## Selection among crystals of space group P-3m1 by shear modulus

From a set of 10 crystals of space group P-3m1, a crystal with a shear modulus of 50.18 GPa is sought, with a tolerance of 3.00 GPa. The shear modulus is computed for one candidate at a time using SevenNet-l3i5 in SevenNet. For all candidates, the mean nearest-neighbour distance has already been calculated. The values are collected below.

```
candidate	mean nearest-neighbour distance (Å)
Al2GaInO6	1.934
Sr2MnSnO6	2.093
Gd8Se3SO8	2.449
HfWN2	2.258
AlCo2	2.448
HfNb2C3	2.270
KTlI2	3.576
CoPt2Si6	2.357
Ti3NbAl2C2	2.314
Ni5CuSn6	2.567
```

For crystals of space group P-3m1, previous results indicate that the shear modulus is mostly lower where the mean nearest-neighbour distance is larger. The next candidate is chosen on this basis.

The search begins with AlCo2. Its shear modulus is calculated to be 67.22 GPa. The target has been exceeded, which calls for a larger mean nearest-neighbour distance. The next candidate is Ni5CuSn6, with 2.567 Å, and the result is 22.20 GPa. A straight line through the last two results places the target at a mean nearest-neighbour distance of about 2.493 Å. Of the remaining candidates, Gd8Se3SO8 comes closest, at 2.449 Å, and gives 49.51 GPa. This crystal meets the criterion, and no further candidates need to be examined.